What biaxial strain in the (0001) plane gives BaSrTi2O6 (R3m) the band gap we are after

The aim was a band gap of 2.43 eV for BaSrTi2O6 (R3m), within 0.01 eV, by adjusting the biaxial strain in the (0001) plane. All runs were PBEsol+U calculations in Quantum ESPRESSO. The structures had already been relaxed with PBEsol before any of these calculations. We can run at -2, -1, 0, +1 and +2 %, but not at anything in between or beyond those.

A first calculation at 0 % came out at 2.38 eV. That is below the target. To see which way the value moves, a second run was needed, and at +2 % it gave 2.50 eV. A straight line through the last two runs reaches the target at about +0.8 %. The nearest available setting is +1 %, which gave 2.43 eV. That falls within the tolerance, so no further runs were needed.